Reaching a target minimum direct gap in InP (wurtzite) by varying the thickness of a film with (10-10) faces

The task is to find the thickness of a film with (10-10) faces that brings the minimum direct gap of InP (wurtzite) to 1.41 eV, within 0.03 eV. Each run is an r2SCAN calculation in VASP. These calculations use structures that were relaxed with PBEsol. Only the settings 3.6, 7.2, 10.8 and 14.4 Å are open to us.

First run: at 3.6 Å, the result is 2.11 eV. The first run used an extreme setting. Its value is too high. Only settings on one side remain. The next run uses 10.8 Å. It gives 1.43 eV. This meets the target within the tolerance. The search took two runs.